The target is a Fermi velocity of 6.079 ×10⁵ m/s for MoP (WC type), with a tolerance of 0.070 ×10⁵ m/s. We vary the biaxial strain in the (0001) plane and calculate each setting with PBEsol in VASP. Only the settings -1.2, 0, +1.2 and +2.4 % can be computed, and the search is restricted to these values.

At 0 %, the first calculation gives 6.294 ×10⁵ m/s. This is too high, and one run does not tell us which way to go, so a second run is made at +2.4 %. It gives 5.547 ×10⁵ m/s. A straight line through the last two runs reaches the target at about +0.7 %. The nearest available setting is +1.2 %, which gives 5.934 ×10⁵ m/s. No setting reaches the target of 6.079 ×10⁵ m/s within the tolerance. The neighbouring settings 0 % and +1.2 % give results on either side of it, but neither is close enough. The closest is +1.2 %, with 5.934 ×10⁵ m/s. A straight line between the two results reaches the target at about +0.7 %.